**Searching crystals that contain gallium for a chosen volume per atom**

Which of 10 crystals that contain gallium has a volume per atom of 21.3 Å³, within 0.6 Å³? The volume per atom is calculated with PBEsol in VASP 6.6.1, one candidate at a time.

For every candidate, the mean atomic mass is already known:

| candidate | mean atomic mass (u) |
|---|---|
| Al5GaN6 (R3) | 24.06 |
| Al2GaInSe5S (Pm) | 66.54 |
| GaCoO3 (cubic perovskite) | 35.33 |
| Y6GaInC2 (Fm-3m) | 74.20 |
| LuGaB4 (Cmmm) | 47.99 |
| Ga2SiS (I-42d) | 49.90 |
| Al2Ga4P3N3 (C222) | 38.98 |
| Sc2GaInN4 (C2/m) | 41.31 |
| Ta3Nb3GaPt (R3) | 135.80 |
| AlGaBiSb (P3m1) | 106.86 |

Among crystals that contain gallium, a higher mean atomic mass usually goes with a larger volume per atom. The search uses this as a guide. The first candidate is Y6GaInC2. Its volume per atom comes out at 22.6 Å³. This is above the target. A candidate with a lower mean atomic mass should help, and Al2GaInSe5S has one, at 66.54 u. Its result is 25.3 Å³. The result for Al2GaInSe5S moved away from the target, against the rule of thumb. So the mean atomic mass is not all that counts. The search goes on. Since the value is too high, we pick LuGaB4 with its lower mean atomic mass (47.99 u) and obtain 10.0 Å³. Drawing a straight line through the last two results suggests a mean atomic mass of about 61.69 u. Next is Ga2SiS, which comes nearest with 49.90 u. It returns 21.3 Å³. The result for Ga2SiS is 21.3 Å³, which meets the target of 21.3 Å³. The search needed four runs.